**Selecting one of the crystals of three elements by its shear modulus**

The search looks among 12 crystals of three elements for one with a shear modulus of 51.25 GPa, within 5.00 GPa. Each candidate is calculated in turn with PET-OMat-S in UPET 0.3.1.

The mean nearest-neighbour distance of every candidate is known from earlier calculations. It is listed in the following table.

```
candidate     structure  mean nearest-neighbour distance (Å)
Hf2NiCu            Amm2                                 2.65
ThPtSn     half-Heusler                                 2.95
La2PN            P4/mmm                                 2.87
Al4InN5            R-3m                                 2.08
Ti3Ta3Al2           R32                                 2.65
Hf2SiN4            Imma                                 2.00
InAu2Sb3           Imm2                                 2.74
CoCu5Ag2           P3m1                                 2.57
HfTiSi4            Amm2                                 2.54
Ta2NbN3           P-3m1                                 2.24
Co3Ni2Ir          P-3m1                                 2.50
Fe3GePb2          P-6m2                                 2.56
```

The search was guided by earlier results for crystals of three elements. In these, the shear modulus is mostly lower where the mean nearest-neighbour distance is larger.

1. First, ThPtSn is tried. It gives a shear modulus of 42.37 GPa.
2. This falls short of the target. La2PN is chosen next, since its mean nearest-neighbour distance of 2.87 Å is smaller. The result is 50.71 GPa.

This is the crystal that was looked for. No further crystals were checked.